Volume per atom among crystals of two elements

Task: pick out, from 10 crystals of two elements, one with a volume per atom of 36.07 Å³ (within 0.80 Å³). The volume per atom comes from PBE+MBD runs in VASP 6.6.1, one crystal per run. We start from the mean atomic mass, which is known for all candidates:

```
candidate           mean atomic mass (u)
SiC (P6_3mc)                       20.05
BN (zinc blende)                   12.41
WCl6 (R-3)                         56.65
MgS (rock salt)                    28.18
CoO (WC type)                      37.47
HgTe (zinc blende)                164.09
HgSe (zinc blende)                139.78
HgS (zinc blende)                 116.33
CdO (rock salt)                    64.20
PtS2 (CdI2 type)                   86.40
```

We use a rule from earlier results for crystals of two elements. A higher mean atomic mass usually comes with a larger volume per atom. This guides the choice. Start with CdO. The calculated volume per atom is 13.31 Å³. Too low. The next candidate should have a higher mean atomic mass. We take HgTe (164.09 u), which gives 35.86 Å³. The search ends here. This crystal is the one.